The aim is to find the strain along [11-20] under uniaxial stress at which the volume per atom of La2O3 (P-3m1) reaches 16.59 Å³, within 0.01 Å³. This is determined by calculations with optB88-vdW in SIESTA. Calculations are available only at the following settings: -3, -1.5, 0, +1.5 and +3 %.

Starting at 0 %, the value obtained is 16.54 Å³. At this stage the result is too low. It is known that stretching a crystal usually gives it more volume. The search therefore moves to +1.5 %, where the calculated value is 16.59 Å³. The result matches the target within the tolerance, and the workflow stops after two runs.